For AlN (wurtzite), we look for the share of Al replaced by Ga that gives a transverse speed of sound of 4.1 km/s within 0.1 km/s. The transverse speed of sound is calculated with MACE-MPA-0, using MACE 0.3.16. For this question, the set of allowed settings is fixed: 0, 33.3, 66.7, 83.3 and 100 %.

Starting at 66.7 %, the calculation gives 4.5 km/s. The value is above the target. With only one run we cannot tell which way to move, so we try 33.3 %. The result is 5.1 km/s.

A linear estimate from the last two runs puts the target near 89 %. We use the closest available setting, 83.3 %. It gives 4.3 km/s. The linear estimate from the last two runs is about 96 %. At 100 %, the nearest available setting, the result is 4.1 km/s. This result is within the tolerance, and the search ends after four runs.